The question here is at which biaxial strain in the (100) plane the density of TiGa3 (I4/mmm) reaches 6.918 g/cm³, within 0.010 g/cm³. We answer it with PBEsol calculations in GPAW. Runs can be done at -0.8, 0, +0.8 and +1.6 %, but not at any setting in between or beyond.

The first run, at 0 %, gives 6.951 g/cm³. So far the value is too high. Since stretching a crystal usually lowers its density, the next setting to try is +1.6 %, which gives 6.811 g/cm³. Since the results at 0 % and +1.6 % bracket the target, we try +0.8 %, which lies between them, and get 6.881 g/cm³. No setting hits the target. The target of 6.918 g/cm³ lies between the results for 0 % and +0.8 %, which are neighbouring settings, but neither is close enough. The nearest is 0 % with 6.951 g/cm³. A straight line between the two results reaches the target at about +0.38 %.